Calculations with PET-OMAD-S in UPET 0.3.1 are used to determine the biaxial strain in the (010) plane at which the volume per atom of Hf2AlGa (Cmmm) equals 18.510 Å³, within 0.030 Å³. It is assumed that runs are possible at -1, 0, +1 and +2 % and at no other settings.

The first run, at 0 %, gives 18.109 Å³. The next setting is fixed by the observation that stretching a crystal usually gives it more volume. As the present value is too low, the run is made at +2 %. It gives 18.494 Å³. This is within the tolerance, and the search is ended.